### A search of crystals of space group R32 by maximum zone-centre phonon frequency without LO shift

I used PBEsol in VASP to find which of 12 crystals of space group R32 reaches a maximum zone-centre phonon frequency without LO shift of 249.8 cm⁻¹. The tolerance was 40.0 cm⁻¹, and each run covered one candidate. Each candidate's mean nearest-neighbour distance is known from earlier calculations, as follows:

```json
[
  {"candidate": "MgSiO3", "mean nearest-neighbour distance (Å)": 1.843},
  {"candidate": "Nb3Al2W3", "mean nearest-neighbour distance (Å)": 2.593},
  {"candidate": "MgGeO3", "mean nearest-neighbour distance (Å)": 1.933},
  {"candidate": "IrRu5", "mean nearest-neighbour distance (Å)": 2.637},
  {"candidate": "RbBe2BO3F2", "mean nearest-neighbour distance (Å)": 1.609},
  {"candidate": "Ni3S2", "mean nearest-neighbour distance (Å)": 2.218},
  {"candidate": "Nb3W5", "mean nearest-neighbour distance (Å)": 2.621},
  {"candidate": "MgSnO3", "mean nearest-neighbour distance (Å)": 2.046},
  {"candidate": "KZn2BO3F2", "mean nearest-neighbour distance (Å)": 1.772},
  {"candidate": "GaInS3", "mean nearest-neighbour distance (Å)": 2.474},
  {"candidate": "YAl2InO6", "mean nearest-neighbour distance (Å)": 1.945},
  {"candidate": "KCd2BO3F2", "mean nearest-neighbour distance (Å)": 1.882}
]
```

For crystals of space group R32, earlier results link the two properties in opposite directions. Those with a larger mean nearest-neighbour distance mostly have a lower maximum zone-centre phonon frequency without LO shift. I picked candidates on that basis.

1. I started with YAl2InO6, which gives 741.9 cm⁻¹.
2. The result is above the target. I moved to a crystal with a larger mean nearest-neighbour distance, GaInS3 with 2.474 Å. It comes out at 348.2 cm⁻¹.
3. A straight line through the last two points suggests a mean nearest-neighbour distance of about 2.606 Å. So I took Nb3Al2W3, at 2.593 Å, the closest remaining match. That gives 323.6 cm⁻¹.
4. That is too high. So the next candidate has a larger mean nearest-neighbour distance: IrRu5, at 2.637 Å. It gives 263.8 cm⁻¹.

So this is the crystal that meets 249.8 cm⁻¹.